For B2AsN (P-4m2), the goal is a minimum optical phonon frequency of 296.37 cm⁻¹ within 0.50 cm⁻¹, and PET-OMat-S calculations in UPET 0.3.1 are used to find the pressure that achieves it. Only the settings 0, 2, 4 and 8 GPa were available for the calculations, and any answer must be drawn from them.

Starting at 0 GPa, the calculation returns 306.71 cm⁻¹. With the first run at a limit of the range and its value too high, the search could move in one direction only. It turned next to 4 GPa, and the result was 302.58 cm⁻¹. The straight line through the two latest points crosses the target at about 10.0 GPa, and the nearest available setting, 8 GPa, yields 296.60 cm⁻¹. The result falls within the tolerance, which ends the search after three runs.